The aim here is to find the biaxial strain in its plane at which TiPbI3Cl3 (single layer) has a minimum direct gap of 1.277 eV to within 0.007 eV. We address this with PBEsol in GPAW. Runs are available at -1.6, -0.8, 0, +0.8 and +1.6 % and at no other settings.

A first run at +1.6 % returns 1.390 eV.

Because the first run was already at a limit of the range and came out too high, the remaining choices all fall on one side. 0 % was next in line and produced 1.314 eV.

Following a straight line through the two most recent runs, we expect the target around −0.78 %. At −0.8 %, the nearest available setting, we obtain 1.278 eV.

That result lies within the tolerance, and no further runs were needed. The search took three runs in total.